From a pool of 12 crystals of space group P4/mmm, one candidate at a time is calculated with r2SCAN+rVV10 in VASP, with the goal of finding a density of 6.24 g/cm³ to within 0.20 g/cm³.

The table below lists the previously known mean atomic mass of each candidate.

```
candidate  mean atomic mass (u)
GaCuS2                    49.35
ZnCdO2                    52.45
SrAl2PbO6                 44.48
MgAl2PbO6                 38.15
Al2AsN                    35.72
BaGaO2F                   51.61
Ga2PN                     46.11
HfTiPb2O6                 73.68
CdHgS2                    94.28
CuAu                     130.26
FeNi                      57.27
HgPbTe2                  165.75
```

For crystals of space group P4/mmm, earlier data suggest that the density is mostly higher where the mean atomic mass is higher, which is used to direct the search. The search starts with FeNi, yielding 8.61 g/cm³. Since the result lies above the target, the next candidate should have a lower mean atomic mass. The choice is Al2AsN (35.72 u), giving 4.41 g/cm³. The last two results, joined by a straight line, point to a mean atomic mass of about 45.11 u. Among the candidates left, SrAl2PbO6 is nearest, with 44.48 u, and gives 6.99 g/cm³. A linear estimate based on the two latest results gives a mean atomic mass of about 41.93 u. The closest remaining crystal, MgAl2PbO6 (38.15 u), yields 6.28 g/cm³. As this matches the target within the tolerance, the crystal sought has been found and the search terminates.